The aim is to find the biaxial strain in the (0001) plane at which the strain normal to the plane of Hf2Ti2AlN3 (P6_3/mmc) reaches -0.741 %, to within 0.100 %. This is answered with r2SCAN calculations in VASP. The available runs are restricted to -2, -1, +1 and +2 %.

Run one is made at +2 % and gives -1.357 %. The value so far is too low. Since a crystal that is stretched in a plane usually gets thinner across it, the next setting lies on the side this indicates, and -1 % gives 0.675 %. The last two points, joined by a straight line, meet the target at around +1.1 %. Taking the nearest available setting, +1 %, the result is -0.704 %. That lies within tolerance of the target of -0.741 %, and the search stops after three runs.